# Density of states near the Fermi level as a selection criterion for crystals that contain niobium

Among 9 crystals that contain niobium, which one has a density of states near the Fermi level of 0.73 states/eV per atom, to within 0.04 states/eV per atom? Candidates are calculated one after the other with PBEsol in GPAW 26.7.0. For all candidates, the mean nearest-neighbour distance has already been calculated. The values are collected below.

<table>
<tr><th>candidate</th><th>structure</th><th>mean nearest-neighbour distance (Å)</th></tr>
<tr><td>Ba2NbFeO6</td><td>P4/mmm</td><td>2.135</td></tr>
<tr><td>Nb3C2</td><td>P6_3/mmc</td><td>2.158</td></tr>
<tr><td>NbAlAgRu</td><td>I-4m2</td><td>2.686</td></tr>
<tr><td>Li2NbBiSe6</td><td>R-3</td><td>2.597</td></tr>
<tr><td>HfTiNb2C4</td><td>C2/m</td><td>2.201</td></tr>
<tr><td>ZrNbC2</td><td>P4/mmm</td><td>2.265</td></tr>
<tr><td>Y2ZrNb</td><td>Pmm2</td><td>3.066</td></tr>
<tr><td>TiNbCu6</td><td>Pmm2</td><td>2.522</td></tr>
<tr><td>Nb3V3Si2</td><td>R32</td><td>2.503</td></tr>
</table>

The selection of candidates is guided by earlier results for crystals that contain niobium, in which a larger mean nearest-neighbour distance mostly goes with a higher density of states near the Fermi level. HfTiNb2C4 is taken as the first candidate. The calculated density of states near the Fermi level is 0.32 states/eV per atom. Since the result falls short of the target, the next candidate should have a larger mean nearest-neighbour distance. TiNbCu6, at 2.522 Å, is selected and yields 0.51 states/eV per atom. Being below the target, this result points to a crystal with a larger mean nearest-neighbour distance. NbAlAgRu, whose mean nearest-neighbour distance is 2.686 Å, gives 0.99 states/eV per atom. On a linear estimate from the last two results, the target corresponds to a mean nearest-neighbour distance of about 2.597 Å. The candidate nearest to this is Li2NbBiSe6, at 2.597 Å, and the calculation gives 0.64 states/eV per atom. The search ends without a match. Based on the results so far and the rule that guided the search, the wanted crystal should have a mean nearest-neighbour distance between 2.597 Å and 2.686 Å, but none of the remaining candidates falls in that interval. After four runs, the closest result was that of Li2NbBiSe6, at 0.64 states/eV per atom.